This search looked for the biaxial strain in the (11-20) plane at which Al2O3 (R-3c) had a band gap of 6.217 eV, within 0.030 eV. All runs used OFR2 in VASP. The available settings were -0.75, 0, +0.75 and +1.5 %, and no runs were made at other values.

A first run was made at 0 %. It gave 6.266 eV. This came out too high, but one run alone did not show the direction, so a second run followed at +0.75 %, giving 6.127 eV. The search ended without a match. Between 0 % and +0.75 %, which are neighbours among the available settings, the result crossed 6.217 eV, yet neither value was close enough. Of the two, 0 % was closer with 6.266 eV. Interpolating linearly gave an estimate of about +0.26 %.